This section looks for a crystal among 13 crystals that contain hafnium whose shear modulus is 58.7 GPa, give or take 5.0 GPa. Candidates are calculated one by one with PET-OMAD-S in UPET.

Earlier calculations give the formation energy of each candidate, as listed below.

```
candidate          formation energy (eV/atom)
HfNb4N5 (I4/m)                          −1.38
HfTi2MoC4 (C2/m)                        −0.74
HfTi4CN4 (R3m)                          −1.76
HfCu (CsCl type)                        −0.11
Hf4CN3 (C2/m)                           −1.76
ZrHfV2Re2 (Imm2)                        −0.33
ZrHf3Ga2 (Fmm2)                         −0.46
ZrHfTi2Si4 (Pm)                         −0.89
HfV2CN2 (P3m1)                          −1.14
Hf2Ti5N7 (Immm)                         −1.93
Zr2HfTiSi3Ge (Pm)                       −0.90
HfSiGe4N8 (R3m)                         −0.48
HfNb3N4 (P-6m2)                         −1.47
```

Earlier results for crystals that contain hafnium show that those with a higher formation energy mostly have a lower shear modulus, which helps guide the choice here.

We begin with Zr2HfTiSi3Ge, whose shear modulus comes out as 85.7 GPa. With the result above the target, we try HfSiGe4N8, whose formation energy of −0.48 eV/atom is higher. Its result is 125.9 GPa. Here the trend fails: HfSiGe4N8 lands further from the target, so factors other than the formation energy must play a part. The search goes on. With the result above the target, we try ZrHfV2Re2, whose formation energy of −0.33 eV/atom is higher. Its result is 45.0 GPa. From a linear estimate based on the last two results, the target lies at a formation energy of about −0.36 eV/atom. Among those left, ZrHf3Ga2 is nearest (−0.46 eV/atom) and gives 56.1 GPa. This crystal fits the target of 58.7 GPa, which ends the search.